The aim is to find the biaxial strain in the (0001) plane at which NaBiS2 (R-3m) has a density of 5.302 g/cm³ (within 0.009 g/cm³), using LDA calculations carried out with SIESTA. Runs are restricted to -1.6, -0.8, 0, +0.8 and +1.6 %.

The first run, at 0 %, gives 5.351 g/cm³. Because stretching a crystal usually lowers its density, a result that is too high points to +1.6 % as the next setting. That run gives 5.264 g/cm³. Next, +0.8 % is chosen as the available setting nearest to +0.90 %, where a straight line through the last two results meets the target. It gives 5.306 g/cm³. Since this is within the tolerance, no further runs are needed, and the search is complete after three runs.

In the table that follows, each run mentioned above appears in the order in which it was performed.

| strain (%) | density (g/cm³) |
|---|---|
| 0 | 5.351 |
| 1.6 | 5.264 |
| 0.8 | 5.306 |